The question was which strain along [001] under uniaxial stress brings the transverse strain of WMo3 (P2/m) to −1.01 %, give or take 0.10 %. I answered it with SevenNet-l3i5 runs in SevenNet. Keep in mind that the settings are limited to -2.4, -1.2, +1.2 and +2.4 %.

The first run, at −1.2 %, gave 0.48 %.

The value is too high. From physics, a crystal that is stretched in one direction usually shrinks across it. So the next run uses +2.4 %. The result is −0.95 %.

This lies within the tolerance of the target. The search took two runs.